We search 9 crystals of space group P6_3mc for one whose band gap equals 0.711 eV within 0.060 eV. Each candidate requires a calculation with r2SCAN, carried out in GPAW 26.7.0. The calculations use structures that had previously been relaxed with LDA. The following table gives the known mean atomic mass of every candidate.

```
candidate  mean atomic mass (u)
NaMgP                      26.1
TiNbC2                     41.2
TiGeC2                     36.1
HfC                        95.3
WC                         97.9
HfTiC2                     62.6
K5AuAsP                    62.3
TiSiC2                     25.0
ZrTiC2                     40.8
```

Earlier results for crystals of space group P6_3mc show that those with a higher mean atomic mass mostly have a smaller band gap. This guides the choice of the next candidate.

We begin with NaMgP, which gives 1.442 eV. Too high. We move to a higher mean atomic mass and take K5AuAsP, whose mean atomic mass is 62.3 u. The result is 1.002 eV. The value is above the target, which points to a higher mean atomic mass. Accordingly, HfTiC2 (mean atomic mass 62.6 u) is calculated and gives 0.740 eV. With this value the target of 0.711 eV is met within the tolerance, and this crystal is taken as the one sought.